Calculations with MACE-MPA-0+D3(BJ) in MACE, done one candidate at a time, are used to find which of 12 crystals of space group R3c has a formation energy of -0.74 eV/atom within 0.10 eV/atom.

The table lists the volume per atom for each candidate, known from earlier calculations.

| candidate | volume per atom (Å³) |
|---|---|
| NaTaSe3 | 23.633 |
| MgTiO3 | 10.336 |
| ScGaO3 | 10.735 |
| ZnGeO3 | 9.748 |
| NaTaO3 | 11.984 |
| NaBiO3 | 13.422 |
| LiNbO3 | 10.813 |
| NaNbS3 | 21.314 |
| NaTaS3 | 20.945 |
| TaAgO3 | 12.261 |
| LuYO3 | 13.951 |
| NaNbSe3 | 23.966 |

Earlier results for crystals of space group R3c show that those with a larger volume per atom mostly have a higher formation energy. This guides the choice among the candidates.

1. Starting with NaBiO3 gives -1.35 eV/atom.
2. The value is below the target. A candidate with a larger volume per atom, NaTaS3 at 20.945 Å³, gives -1.03 eV/atom.
3. Since the result falls short of the target, NaTaSe3 follows, its volume per atom being larger at 23.633 Å³. The result is -0.73 eV/atom.

The search ends here, since this crystal meets the target of -0.74 eV/atom.